### Which of the crystals of space group R-3m that contain nitrogen has the minimum direct gap we are after?

We have 8 crystals of space group R-3m that contain nitrogen and want the one with a minimum direct gap of 1.805 eV, allowing 0.070 eV. The minimum direct gap is calculated with AM05 in VASP for one candidate at a time. Before these calculations, all structures were relaxed with PBE. The following table gives the known mean atomic mass for each candidate.

| candidate | mean atomic mass (u) |
|---|---|
| ZrRuN2 | 55.1 |
| Sc3In2N5 | 43.5 |
| ScGaN2 | 35.7 |
| ScInN2 | 46.9 |
| Ga3In2N5 | 50.9 |
| Y3In2N5 | 56.6 |
| Al3In2N5 | 38.1 |
| Sc4In3N7 | 44.5 |

We pick candidates with one trend in mind. In earlier results for crystals of space group R-3m that contain nitrogen, a higher mean atomic mass mostly came with a smaller minimum direct gap.

Starting with Al3In2N5, we get a minimum direct gap of 2.131 eV.

The result is above the target. We therefore pick a crystal with a higher mean atomic mass, Sc3In2N5 (43.5 u), and get 1.790 eV.

That meets the target of 1.805 eV within the tolerance, so this is the crystal we wanted.